Of 12 crystals that contain molybdenum, one is sought whose density of states near the Fermi level comes to 0.52 states/eV per atom, within 0.02 states/eV per atom. Each candidate is calculated in turn with PBE in CP2K. Before these calculations, the structures had been relaxed with LDA. The mean atomic mass of each candidate is already known:

```
candidate           mean atomic mass (u)
MnMoN2 (P6_3/mmc)                     45
TiMoN2 (P6_3/mmc)                     43
CoMo2 (fluorite)                      84
MoN (P6_3/mmc)                        55
NbMoN2 (P6_3/mmc)                     54
WMo2C3 (P-6m2)                        69
NbMoAs2 (Imm2)                        85
Mo2N (I4_1/amd)                       69
VMoN2 (P6_3/mmc)                      44
TaMo4 (Fmmm)                         113
Sr2TiMoO6 (P4/mmm)                    42
MoSnO4 (Cmmm)                         46
```

The search is guided by a trend seen in earlier results for crystals that contain molybdenum: where the mean atomic mass is higher, the density of states near the Fermi level is mostly higher as well.

For the first candidate, NbMoN2, the density of states near the Fermi level comes out as 0.31 states/eV per atom. Too low, so the search moves to a higher mean atomic mass. The choice is WMo2C3, with 69 u, which gives 0.18 states/eV per atom. The result for WMo2C3 moved away from the target, against the rule of thumb, so the mean atomic mass is not all that counts. To raise the result, a crystal with a higher mean atomic mass is taken: NbMoAs2 (85 u). Its result is 0.48 states/eV per atom. To raise the result, a crystal with a higher mean atomic mass is taken: TaMo4 (113 u). Its result is 0.51 states/eV per atom. The result lies within the tolerance, so this crystal is the one sought. The search took four runs.